For Ta3Nb5N8 (Imm2), the strain along [001] under uniaxial stress is sought at which a uniaxial stress of 5.4 GPa is obtained, with a tolerance of 1.0 GPa. All runs were carried out with PET-OMAD-S in UPET 0.3.1. Runs can be carried out at -2.4, -1.2, +1.2 and +2.4 % and at no other settings.

A first run at -2.4 % gives -10.7 GPa. The last value was found to be too low. This points to the side of -1.2 %, because more stretching needs more tensile stress, and a value of -5.2 GPa was obtained with that setting.

A linear estimate from the last two runs places the target at about +1.1 %. The calculation is therefore performed at +1.2 %, the closest available setting, and yields 4.7 GPa. The result therefore agrees with the target of 5.4 GPa within the tolerance, so no further runs were made. In total, three runs were required.